The task is to identify, among 14 crystals of space group P3m1, one with an elastic constant C11 of 407.6 GPa within 10.0 GPa. Calculations with PET-OMat-S in UPET are carried out for one candidate at a time. For each candidate, the volume per atom has been determined in earlier calculations. These values are as follows.

| candidate | volume per atom (Å³) |
|---|---|
| CrWP2 | 13.55 |
| VGaGeC | 15.54 |
| NiPtRu2 | 13.64 |
| TiCo8Mo3 | 12.07 |
| Nb4V2C3N3 | 10.53 |
| CuAuBiSb | 23.12 |
| AuPdSn2 | 22.18 |
| In3Bi2P | 35.43 |
| Ga2BSbAs2 | 21.95 |
| MnCrBiP | 17.46 |
| Ta2W3MoN6 | 12.32 |
| Zr2HfCN2 | 12.30 |
| Al3GaIn2P6 | 22.63 |
| ZrTi3Nb2N6 | 10.51 |

The choice among the candidates draws on earlier results for crystals of space group P3m1, in which those with a larger volume per atom mostly have a lower elastic constant C11.

The search started from CrWP2, for which the calculated elastic constant C11 is 287.4 GPa. Since the value falls short of the target, the next candidate was chosen with a smaller volume per atom. This is ZrTi3Nb2N6, at 10.51 Å³, and the result was 416.6 GPa. This crystal meets the requirement, and the search is accordingly closed.